Objective: identify which of 12 films that contain selenium has an ionisation energy of 5.50 eV, within 0.04 eV. The ionisation energy is calculated with PBEsol+D3(BJ) in GPAW 26.7.0, one candidate at a time. The crystal structures were relaxed beforehand with a different method, PBE.

Candidate band gaps from earlier calculations are tabulated below.

| candidate | crystal structure | film | band gap (eV) |
|---|---|---|---|
| Cd3TeSeS(11-20) | P3m1 | 8.8 Å | 1.289 |
| Zn2SeS(11-20) | P3m1 | 4.0 Å | 2.994 |
| MgZnSeS(11-20) | P3m1 | 6.1 Å | 2.625 |
| BiSbSe3(100) | Pnma | 17.4 Å | 0.887 |
| Cd2SeS(11-20) | P3m1 | 8.6 Å | 1.612 |
| GaAgSe2(110) | I-42d | 8.6 Å | 1.270 |
| ZnCdSeS(11-20) | P3m1 | 8.2 Å | 1.833 |
| ZnHg2SeS2(11-20) | P3m1 | 8.3 Å | 0.986 |
| Te5Se(100) | P2 | 11.6 Å | 0.307 |
| InAuTeSe(11-20) | R3m | 9.1 Å | 0.681 |
| Cd2HgTe2Se(010) | Imm2 | 9.2 Å | 0.932 |
| InCuSe2(110) | I-42d | 8.3 Å | 0.573 |

Guide for films that contain selenium: a larger band gap mostly means a higher ionisation energy, according to earlier results. First run: ZnHg2SeS2(11-20), giving 5.72 eV. The result is above the target, so the next candidate has a smaller band gap: InCuSe2(110), at 0.573 eV. It gives 5.07 eV. Joining the last two results by a straight line gives a band gap of roughly 0.846 eV for the target. The closest candidate left is BiSbSe3(100), with 0.887 eV. It gives 5.19 eV. To raise the value, a crystal with a larger band gap is taken: Cd2HgTe2Se(010), at 0.932 eV. Its result is 5.29 eV. The band gap window set by the results and the search rule, 0.932 eV to 0.986 eV, contains no untried candidate, so the search ends without a match. The closest result was for Cd2HgTe2Se(010), which gave 5.29 eV.